Target: a density of 6.506 g/cm³, within 0.200 g/cm³, among 10 crystals that contain strontium. Each candidate is calculated separately with PET-MAD-S 1.6 in UPET 0.3.1. Each candidate's mean atomic mass is already available. The list:

```
candidate,mean atomic mass (u)
Sr2HfTiO6 (P4/mmm),50
SrPt2As2 (P4/nmm),126
Sr2MgWO6 (P4/mcc),48
SrPtSi (P2_13),104
SrW6O18 (P6/mmm),59
SrMg2 (P6_3/mmc),45
SrZrO3 (I4/mcm),45
Sr2ZnWO6 (I4/m),52
Sr2IrO4 (I4/mmm),62
Na2SrSiS4 (P-42c),36
```

For crystals that contain strontium, previous results show the density is mostly higher where the mean atomic mass is higher. We use this to pick the next candidate.

I started with SrZrO3, which gives a density of 5.428 g/cm³.

Too low. Going to a higher mean atomic mass, I picked SrW6O18 (59 u), which gives 6.826 g/cm³.

The last two results, joined by a straight line, point to a mean atomic mass of about 56 u. Among the candidates left, Sr2ZnWO6 is nearest, with 52 u, and gives 6.922 g/cm³.

With Sr2ZnWO6, the result moved off target despite its mean atomic mass. The search goes on. Since the last result exceeded the target, Sr2MgWO6 was tried next, as its mean atomic mass of 48 u was lower. It gave 6.366 g/cm³.

So this crystal is the one, and no further candidates need checking.